Target volume per atom for ZrHfO4 (Pc): scan of biaxial strain in the (010) plane

Calculations with r2SCAN in the unnamed plane-wave code determine the biaxial strain in the (010) plane that brings the volume per atom of ZrHfO4 (Pc) to 11.731 Å³ within 0.010 Å³. Calculations can be run at -0.5, 0, +0.5 and +1 % and at no other settings.

At 0 % the value is 11.667 Å³.

+1 % comes next, because the value is too low and stretching a crystal usually gives it more volume. It yields 11.798 Å³.

The last two runs, joined by a straight line, put the target near +0.49 %. At +0.5 %, the closest setting available: 11.734 Å³.

The search is complete after three runs, as this result lies within tolerance.